**Screening crystals that contain germanium by formation energy**

Among 11 crystals that contain germanium, the task is to find one with a formation energy of −2.69 eV/atom, within 0.09 eV/atom. Candidates were run with MACE-MPA-0 in MACE, one by one.

Below, each candidate is listed with its mean nearest-neighbour distance as found in earlier calculations.

<table>
<tr><th>candidate</th><th>structure</th><th>mean nearest-neighbour distance (Å)</th></tr>
<tr><td>PdPtGe2</td><td>P2_1/c</td><td>2.52</td></tr>
<tr><td>Zn3FeNi3Ge</td><td>P4mm</td><td>2.52</td></tr>
<tr><td>Y2GeSnO7</td><td>Cm</td><td>1.92</td></tr>
<tr><td>HfNiGe5</td><td>P4/mmm</td><td>2.60</td></tr>
<tr><td>Ga2GeO5</td><td>C2/c</td><td>1.84</td></tr>
<tr><td>Ni3IrSi2Ge2</td><td>Pm</td><td>2.34</td></tr>
<tr><td>PdPtSiGe</td><td>P2_1</td><td>2.48</td></tr>
<tr><td>TiGeO4</td><td>Pmmm</td><td>1.93</td></tr>
<tr><td>Al2Ni7Ge2</td><td>P-6m2</td><td>2.38</td></tr>
<tr><td>BaNi2SiGe</td><td>I4mm</td><td>2.54</td></tr>
<tr><td>ZrGeO3</td><td>Amm2</td><td>1.98</td></tr>
</table>

The choice is guided by earlier results for crystals that contain germanium. In these, crystals with a larger mean nearest-neighbour distance mostly also have a higher formation energy.

1. The first candidate is PdPtGe2, whose formation energy comes out at −0.48 eV/atom.
2. That is too high, so a crystal with a smaller mean nearest-neighbour distance comes next: Y2GeSnO7, with a mean nearest-neighbour distance of 1.92 Å. It gives −2.67 eV/atom.

At −2.67 eV/atom, the Y2GeSnO7 result meets the target, and two runs were needed in all.